Using PBEsol in GPAW, we look for the biaxial strain in the (110) plane that brings the mean nearest-neighbour distance of ZnCu2SiTe4 (I-42m) to 2.551 Å, with a tolerance of 0.003 Å. The available settings are limited to -3, -1.5, 0, +1.5 and +3 %.

The first run, at +1.5 %, gives 2.560 Å.

Our current value is too high, and stretching a crystal usually moves its atoms apart. The search therefore moves to 0 %, which gives 2.546 Å.

Between the neighbouring settings 0 % and +1.5 %, the results bracket the target of 2.551 Å, but neither lies within the tolerance. So no available setting works here. The nearest is 0 %, giving 2.546 Å, and a straight line between the two results suggests the target would be met at about +0.5 %.